Share of Cd replaced by Ga required for a target maximum gap near the Fermi level in CdCN2 (R-3m)

The question here is at which share of Cd replaced by Ga the maximum gap near the Fermi level of CdCN2 (R-3m) reaches 1.191 eV, within 0.080 eV. Calculations with r2SCAN+D4 in the unnamed code are used to answer it. Calculations can be run only at the following settings: 0, 6.25, 12.5 and 25 %.

The first run, at 6.25 %, gives 2.501 eV.

Since the result is too high and the direction is not known from a single run, we try 25 %. This gives 1.177 eV.

That is within the accepted range of the target, so the search finishes here.

Interpolation between the runs puts the exact value of 1.191 eV at about 24.80 %.